The electron affinity of 11 films with (11-20) faces is calculated one by one with HSE06@PBE in GPAW until one comes within 0.10 eV of 1.22 eV. Before these calculations, the structures were relaxed with PBE. For each candidate, the band gap is already known from earlier calculations and is given below.

| candidate | crystal structure | film | band gap (eV) |
|---|---|---|---|
| LiTaO3(11-20) | R-3 | 10.5 Å | 5.89 |
| BaSrO2(11-20) | R-3m | 9.6 Å | 2.79 |
| ZnHgS2(11-20) | R3m | 4.0 Å | 2.82 |
| GaInAsP(11-20) | R3m | 6.2 Å | 1.11 |
| RbKY2F8(11-20) | – | 8 Å, Rb at the surface | 8.41 |
| GaAs(11-20) | wurtzite | 8.1 Å | 1.96 |
| LaLuO3(11-20) | P3m1 | 7.5 Å | 4.35 |
| ZnCdTe2(11-20) | P3m1 | 4.5 Å | 3.12 |
| SrPbTe2(11-20) | R-3m | 4.7 Å | 2.76 |
| InAlSb2(11-20) | R3m | 6.8 Å | 0.64 |
| Ga2CS(11-20) | R3m | 7.0 Å | 1.76 |

Since earlier results for films with (11-20) faces show that those with a larger band gap mostly have a smaller electron affinity, the band gap of each candidate offered a guide to where its electron affinity would lie.

Starting with SrPbTe2(11-20), the calculation gives 2.49 eV.

This is too high, so a crystal with a larger band gap is next: LaLuO3(11-20), whose band gap is 4.35 eV. It gives 1.13 eV.

The search ends here, as this crystal is the one that was looked for.